Finding the share of Zn replaced by Al that gives ZnO (wurtzite) a chosen lattice parameter c

What share of Zn replaced by Al gives ZnO (wurtzite) a lattice parameter c of 5.2046 Å, within 0.0050 Å? r2SCAN calculations in GPAW 26.7.0 provide the answer. Calculations are available only at 0, 5.56, 12.5 and 25 %.

The search starts at 25 %, which gives 5.8555 Å. At the first setting, which lies at one end of those available, the value is too high. It follows that the next candidate is 5.56 %. This run gives 5.2202 Å. Continuing in the same direction, a run at 0 % gives 5.2079 Å. The result is within the tolerance, and no further run is needed.